Matching a wanted formation energy within crystals that contain bismuth: a computational search

Which of 11 crystals that contain bismuth has a formation energy of −2.44 eV/atom, within 0.10 eV/atom? We calculate the formation energy one candidate at a time with PBEsol in Quantum ESPRESSO.

We start from the volume per atom of the candidates, as found in earlier calculations.

```
candidate,volume per atom (Å³)
AlBiO3 (R3m),11.050
Sr2FeBiO6 (Fm-3m),13.367
GaIn5Bi6 (P-4m2),28.623
BaBiO3 (Fm-3m),16.627
TaPb2BiO6 (R-3),14.880
ScBiO3 (Cc),13.410
KTi2BiO6 (I-42m),11.624
AlRuBi2O6 (R-3),11.464
SrFe2Bi2 (I4/mmm),23.322
Al4Bi3As (P-4m2),29.481
AlGaBiAs (P3m1),27.090
```

Among crystals that contain bismuth, a larger volume per atom has mostly gone with a higher formation energy in earlier results. We use this to pick candidates.

1. BaBiO3 comes first, and its formation energy is −1.83 eV/atom.
2. To bring the value down, the search moves to a smaller volume per atom and takes KTi2BiO6 (11.624 Å³), which gives −2.48 eV/atom.

That matches the target of −2.44 eV/atom, so this is the crystal sought.